**Targeting a given band gap within crystals that contain silicon**

Calculations with PBE0@PBE in GPAW 26.7.0 were performed for one candidate at a time, to identify which of 13 crystals that contain silicon has a band gap of 5.61 eV within 0.30 eV. All crystal structures were relaxed beforehand with PBEsol.

The following table lists the known mean atomic mass of each candidate.

```
candidate   structure  mean atomic mass (u)
Li4SiO4          Cmcm                  13.3
SiGe3O8          C2/m                  31.2
SiO2           P6_222                  20.0
SiGeSn2O8        Imm2                  38.8
Si3SnSe4S4         P1                  53.9
SnSiO4             P2                  35.1
Lu2Si2O7         C2/m                  47.1
SiGeO4        P-42_1m                  27.5
Si5Ge            Imm2                  35.5
Si10GeSn           Cm                  39.3
ZnSiO3            R32                  28.3
SnSiO4             Pc                  35.1
ZrSiO4        P-42_1m                  30.6
```

Within crystals that contain silicon, earlier results link a higher mean atomic mass to a smaller band gap in most cases. The candidates were chosen on this basis. For Si10GeSn, the first candidate, the calculated band gap is 1.47 eV. To raise the result, a candidate with a lower mean atomic mass was selected: SiO2, with 20.0 u. It gives 8.20 eV. A straight line through the last two results puts the target at a mean atomic mass of about 27.4 u. Of the remaining candidates, SiGeO4 (27.5 u) comes nearest and gives 5.72 eV. The result matches the target of 5.61 eV within the tolerance, so this is the crystal sought.